The pressure at which MgZnCd2Te4 (Pm) reaches the wanted minimum direct gap

For MgZnCd2Te4 (Pm), we want a minimum direct gap of 1.68 eV (within 0.02 eV) and ask which pressure gives it. Calculations with r2SCAN in VASP were used to find out. The runs were limited to 0, 1.5, 3, 4.5 and 6 GPa, so no other settings were available to us.

At 0 GPa, the result is 1.49 eV. The value from the first run, at the extreme setting, was too low. With only one direction left to go, we moved on to 3 GPa. This run gave 1.68 eV. That is within the tolerance, so the search stops here.